Target: strain normal to the plane of ZnTe (P6_3mc) equal to 0.6 % within 0.1 %, varying biaxial strain in the (0001) plane. Method PBEsol, code ABINIT. The setting can only take the values -2, -1, +1 and +2 %.

A first run at -2 % yields 1.2 %. The value so far is too high. Since a crystal that is stretched in a plane usually gets thinner across it, the next setting to try is +1 %, which gives -0.7 %. From a linear estimate the target lies at about -1.1 %, so next is -1 %, the closest available. It gives 0.6 %. This meets the target within the tolerance. Total: three runs.

The full list of runs, in order of execution:

| strain (%) | normal strain (%) |
|---|---|
| -2 | 1.2 |
| 1 | -0.7 |
| -1 | 0.6 |